Which of the crystals of space group P3m1 has the volume per atom we are after?

This example shows how to search 11 crystals of space group P3m1 for a volume per atom of 26.35 Å³, to within 0.40 Å³, by calculating the volume per atom of one candidate at a time with PBEsol in VASP. We can make use of the mean atomic mass, which is known for every candidate and given in this table.

```
candidate,mean atomic mass (u)
TlAu3IN,156.0
Mg3ZnSiGeO8,26.2
B3Sb2P,51.2
Sb2PCl,77.5
LuZnAgP2,82.0
NbSiGeC,51.4
In3NiCu,93.3
Li2AlGa2As,42.5
In3TlSb4,129.5
Au3Bi2Sb,188.4
AlGa2P3,43.2
```

We can use earlier results for crystals of space group P3m1 here: those with a higher mean atomic mass mostly have a larger volume per atom, so this guides the choice.

1. We begin with Mg3ZnSiGeO8, which gives a volume per atom of 10.74 Å³.
2. The result is below the target, so the next candidate should have a higher mean atomic mass. We choose TlAu3IN, with 156.0 u, and get 26.37 Å³.

This lies within the tolerance, so we have found our crystal after two runs.